**Search among films with (100) faces for a target ionisation energy**

The question for this part of the work was which of 9 films with (100) faces reaches an ionisation energy of 7.215 eV, within 0.090 eV. We answered it with PBE calculations in GPAW, one candidate after another. The structures used here were relaxed beforehand with PBEsol.

The table below lists the band gap of the candidates, taken from calculations carried out earlier.

| candidate | crystal structure | film | band gap (eV) |
|---|---|---|---|
| Si3GeC2(100) | Imm2 | 9.6 Å | 0.56 |
| SiGeO4(100) | P2_1 | 4.4 Å | 4.38 |
| LiCuBr2(100) | Pmn2_1 | 8.0 Å | 2.13 |
| Cd4HgTe5(100) | Imm2 | 4.6 Å | 2.03 |
| LiSnSb(100) | Cmc2_1 | 6.4 Å | 0.31 |
| GaNO4(100) | I-4 | 4.5 Å | 3.26 |
| VSbO4(100) | I-4m2 | 3.9 Å | 2.44 |
| GaInTeS(100) | Pmn2_1 | 8.2 Å | 0.50 |
| Al2Ga2P2NCl3(100) | – | 10 Å, N at the surface | 2.20 |

Among films with (100) faces, a larger band gap has generally gone together with a higher ionisation energy in earlier results, so the search was steered accordingly.

1. Our starting point was SiGeO4(100), for which the calculation gave 8.046 eV.
2. Since the value lay above the target, the next candidate was GaNO4(100), which has a smaller band gap of 3.26 eV, and its calculation returned 7.457 eV.
3. Drawing a straight line through the two most recent results points to a band gap of roughly 2.80 eV. Among the candidates left, VSbO4(100) lies closest, at 2.44 eV, and its calculation returned 6.779 eV.

No crystal matching the target of 7.215 eV was found. According to the rule that steered the search and the values computed so far, the wanted crystal would have a band gap somewhere between 2.44 eV and 3.26 eV, and the untried candidates all lie outside this window. The result closest to it was GaNO4(100)'s, at 7.457 eV, after three runs in all.